The goal was to identify which of 13 crystals of four elements has a density of 7.16 g/cm³ to within 0.20 g/cm³. For this purpose, the density was calculated with PET-OMat-S+D3(BJ) in UPET 0.3.1, one candidate after another. The table below gives the known mean atomic mass for every candidate.

| candidate | structure | mean atomic mass (u) |
|---|---|---|
| MgCdTeS | P3m1 | 74.09 |
| BaTi2PbO6 | Pm | 53.63 |
| Li2ZrWO6 | R3 | 38.49 |
| BiSbTe2Se | Cm | 132.98 |
| InBiSb6Te12 | Pm | 129.28 |
| H4CSN2 | Pnma | 9.51 |
| Ba2MnWO6 | Fm-3m | 60.94 |
| AsPN2Cl4 | Cm | 34.46 |
| InBi3Te3Se3 | R3m | 136.15 |
| K2GaAgF6 | Fm-3m | 36.98 |
| Rb2Al2Sb2O7 | P-3m1 | 44.65 |
| In6Te4Se3S2 | Cm | 100.02 |
| Ga4SbAsP2 | Pm | 67.19 |

The choice of candidates was guided by earlier results for crystals of four elements, in which a higher mean atomic mass mostly goes together with a higher density.

The search started with H4CSN2, whose density comes out as 1.53 g/cm³. This is below the target, so we turned to a crystal with a higher mean atomic mass, namely BiSbTe2Se (132.98 u), which gives 7.04 g/cm³. The crystal thus meets the target of 7.16 g/cm³ within the tolerance and is the one the search was aimed at.